## Pressure and the density of Ir (fcc)

The aim is to find the pressure at which the density of Ir (fcc) reaches 22.107 g/cm³, within 0.030 g/cm³. This is determined by calculations with PBE in SIESTA 5.4.2. The admissible settings for a run are limited to 0, 2.5, 5 and 10 GPa.

Starting at 0 GPa, the calculation gives 21.954 g/cm³. At this stage the result was too low. It is known that pressure raises the density. Accordingly, the search moved to 2.5 GPa, where the calculated value was 22.122 g/cm³.

This result lies within the tolerance, and the search ended. By interpolation between the calculated points, the setting for exactly 22.107 g/cm³ is about 2.28 GPa.